Below, the biaxial strain in the (0001) plane is varied for InTe (P-6m2) until its density lies within 0.01 g/cm³ of 5.90 g/cm³. The calculations were done in GPAW with PBE+D3(BJ). Keep in mind that runs exist for -1.5, -0.75, 0, +0.75 and +1.5 % only.

Starting at 0 %, we obtain 5.79 g/cm³.

At this point the result is too low. It is known that stretching a crystal usually lowers its density. The search therefore continues with −0.75 %, and the value becomes 5.84 g/cm³.

The last two runs, joined by a straight line, point to about −1.65 %. The nearest available setting is −1.5 %. It gives 5.90 g/cm³.

With this result the target of 5.90 g/cm³ is met, and the search ends.